This section searches 9 films that contain tellurium for an electron affinity of 4.20 eV within 0.03 eV. Each candidate is calculated in turn with LDA in GPAW. For the structures, we rely on a prior relaxation with PBEsol.

Earlier calculations give the band gap of each candidate, as the following table lists.

```
candidate          crystal structure                    film  band gap (eV)
ZnBe2CdTe3Se(010)                 Cm                   8.2 Å           2.18
MnTe(11-20)                 wurtzite                   4.4 Å           0.28
TlBiTeSe(11-20)                  R3m                   6.5 Å           0.22
ZnGa2TeS3(101)                     –  9 Å, Te at the surface           1.42
InAuTe2(11-20)                  P3m1                   6.8 Å           0.66
CdHgTeS(11-20)                  P3m1                   4.4 Å           1.92
MgZnCdTe3(10-10)              P6_3mc                   7.7 Å           1.63
Zn2TeSe(11-20)                  P3m1                   8.3 Å           1.90
GeSnTe2(010)                      Cm                   8.6 Å           0.55
```

Earlier results establish a rule that holds for films that contain tellurium: as the band gap rises, the electron affinity mostly falls. This rule steers the search.

The first candidate is InAuTe2(11-20), and its electron affinity comes out as 4.46 eV. We continue with ZnGa2TeS3(101), whose band gap is larger at 1.42 eV, because the last result is too high. This yields 4.20 eV. This crystal meets the target of 4.20 eV, and the search stops.